For Ba6GaBiO2 (P4/mmm), we want the share of Ba replaced by Sr at which its volume per atom equals 31.5 Å³ within 0.3 Å³. Runs with SevenNet-l3i5 in SevenNet settle this. The settings available for the runs were 0, 16.7, 50, 83.3 and 100 %, and no others.

We start at 0 %, which gives 34.0 Å³. Our first run used the outermost setting there is, and the value it gave is too high. That leaves just one side to explore, so we move on to 16.7 %, which yields 33.3 Å³. A straight line through the last two runs reaches the target at about 60 %. The nearest available setting is 50 %, which gives 31.4 Å³. With this result inside the tolerance, we can stop the search.